Sought here is the pressure that gives Si5Ge2Pb5 (P3m1) a volume per atom of 24.337 Å³ within 0.100 Å³. The values come from LDA in VASP 6.6.1. Runs are possible only at 0, 2, 4, 6 and 8 GPa.

Starting at 0 GPa yields 26.065 Å³.

So far the result is too high. Because pressure lowers the volume per atom, the search turns to 4 GPa. The run there gives 24.383 Å³.

The target of 24.337 Å³ is met within the tolerance, and the search is complete after two runs.